This search covers 13 crystals that contain caesium. We seek a mean nearest-neighbour distance of 2.07 Å within 0.06 Å. Each candidate is calculated in turn with PBEsol in VASP. For each candidate, the known mean atomic mass is given below.

| candidate | structure | mean atomic mass (u) |
|---|---|---|
| Cs2AgAuO2 | C2/m | 100.44 |
| Cs4PCl | P-6m2 | 99.68 |
| CsPTeH2O3 | Cm | 42.69 |
| CsNa2CuS2 | P4mm | 51.09 |
| Cs2AgAsCl6 | P4/mmm | 66.13 |
| Cs2HgS | Heusler | 124.62 |
| CsTiTlCl6 | P3m1 | 66.43 |
| Cs2BrClO6 | Cm | 47.72 |
| Cs2GaTlCl6 | P4/mmm | 75.26 |
| Cs2MoBr6 | Fm-3m | 93.47 |
| CsInCl4 | P4_2/nmc | 64.92 |
| Cs2GeF6 | P-3m1 | 50.27 |
| Cs2PdI6 | I4/mmm | 125.96 |

Among crystals that contain caesium, those with a higher mean atomic mass mostly have a larger mean nearest-neighbour distance, according to earlier results. The search uses this trend.

First, Cs2MoBr6: the mean nearest-neighbour distance is 2.80 Å. Since the value is too high, we try CsNa2CuS2. Its mean atomic mass of 51.09 u is lower. The result is 2.57 Å. Too high, so a crystal with a lower mean atomic mass is tried: CsPTeH2O3, at 42.69 u, which gives 1.60 Å. A straight line gives about 46.76 u for the mean atomic mass. Among the remaining crystals, Cs2BrClO6 (47.72 u) is nearest. The result is 1.91 Å. The last two results suggest, by a linear estimate, a mean atomic mass of about 50.32 u. Cs2GeF6 is closest among those left, at 50.27 u. It yields 2.11 Å. It meets the target within the tolerance. The search ends after five runs.